Problem: for InAg3 (Cu3Au type), which biaxial strain in the (111) plane brings the volume per atom to 19.24 Å³ within 0.01 Å³? Each trial is a PBE calculation in the unnamed plane-wave code. The search is restricted to -0.8, 0, +0.8 and +1.6 %, since no other settings can be run.

At 0 %, the first run gives 19.01 Å³. So far the result is too low, and stretching a crystal usually gives it more volume. This points to +1.6 %, which gives 19.24 Å³. This matches 19.24 Å³ within the tolerance, which ends the search.